### Search among crystals that contain gallium for a given formation energy

A formation energy of -0.4454 eV/atom, within 0.0400 eV/atom, is the target for a search among 9 crystals that contain gallium. The calculations use PBE in Quantum ESPRESSO 7.5, one candidate after another. The mean atomic mass of the candidates, known in advance, is listed below.

```
candidate,structure,mean atomic mass (u)
Al3Ga2SbP4,Cm,46.60
GaN,rock salt,41.87
GaIn6As6P,Imm2,88.51
GaPO4,I-4,27.45
Sc3GaIn2N6,C2/m,43.19
GaAl3N4,Pm,25.84
HfTaGaCo3,P-6m2,100.99
AlGa5PN5,Cm,39.72
MnGaCo2,Heusler,60.63
```

Among crystals that contain gallium, a higher mean atomic mass has mostly gone with a higher formation energy in earlier results, and the search uses this as a guide.

First comes GaIn6As6P. Its formation energy is -0.2438 eV/atom.

Too high, so the search moves to a lower mean atomic mass. The choice is MnGaCo2, with 60.63 u, which gives -0.1974 eV/atom.

The rule of thumb fails for MnGaCo2, whose result moved away from the target. The mean atomic mass does not settle the matter alone. Since the value lies above the target, Al3Ga2SbP4 is chosen next for its lower mean atomic mass of 46.60 u. It yields -0.4309 eV/atom.

This crystal meets the target of -0.4454 eV/atom within the tolerance and is the one that was looked for.